Calculations with PBEsol in VASP are made one candidate at a time, to find which of 10 crystals of space group C2/m that contain chlorine has a mean nearest-neighbour distance of 2.31 Å, within 0.03 Å. The mean atomic mass of every candidate is already known and is listed below.

```
candidate     mean atomic mass (u)
Zn3Bi2S2Cl8                   64.1
Na6I5Cl                       67.3
Cs3Mg3Br7Cl2                  73.5
MnH4Cl2O2                     18.0
Ba4Mg2P3Cl3                   66.4
Zn3As2S2Cl8                   46.2
Zn3Sb2S2Cl8                   52.5
Na5Br2Cl3                     38.1
CaFeClO2                      32.7
BaBi2Cl8                      76.3
```

Earlier results for crystals of space group C2/m that contain chlorine show that those with a higher mean atomic mass mostly have a larger mean nearest-neighbour distance as well, which helps guide the choice.

Starting with Cs3Mg3Br7Cl2, the calculation gives 2.81 Å. Above the target, then. Next in line is Zn3Sb2S2Cl8, chosen for its lower mean atomic mass of 52.5 u, and it gives 2.46 Å. Going by a straight line through the last two results, the target should sit at a mean atomic mass of about 43.5 u. Next comes Zn3As2S2Cl8 (46.2 u), giving 2.33 Å. This is the crystal the search was looking for, found after three runs.